# Finding the thickness of a film with (010) faces that gives ZnCd3Te2Se2 (Cm) a target electron affinity

Find the thickness of a film with (010) faces for which the electron affinity of ZnCd3Te2Se2 (Cm) is 4.141 eV, to within 0.030 eV. The electron affinity comes from rSCAN calculations in GPAW 26.7.0. The geometries come from an earlier relaxation with PBE, not from the method used for the values. The available settings are 4.4, 6.6, 8.9 and 11.1 Å. There are no runs at any other setting.

We start at 8.9 Å. That gives 4.036 eV. Too low, and one run alone gives no direction. At 6.6 Å the result is 3.915 eV. Wrong direction. We go to 11.1 Å, on the other side, and get 4.123 eV. That meets the target of 4.141 eV within the tolerance, which ends the search.